Finding the strain along [0001] under uniaxial stress that gives Zr4HfN5 (R-3m) the wanted density

The task here is to find the strain along [0001] under uniaxial stress at which Zr4HfN5 (R-3m) has a density of 8.394 g/cm³, allowing 0.008 g/cm³ either way. The calculations use PET-MAD-S 1.6 in UPET. For this question, I am limited to -1.5, 0, +1.5 and +3 %.

A run at −1.5 % comes first, and it yields 8.495 g/cm³.

My result is too high at this point. Since stretching a crystal usually lowers its density, the next setting should be 0 %. It gives 8.442 g/cm³.

If I draw a straight line through the last two results, it meets the target near +1.4 %. I run the closest available setting, +1.5 %, and obtain 8.392 g/cm³.

That meets the tolerance, and the search is complete.

To close, I list the runs described above in the table below, kept in the order in which I ran them.

| strain (%) | density (g/cm³) |
|---|---|
| −1.5 | 8.495 |
| 0 | 8.442 |
| 1.5 | 8.392 |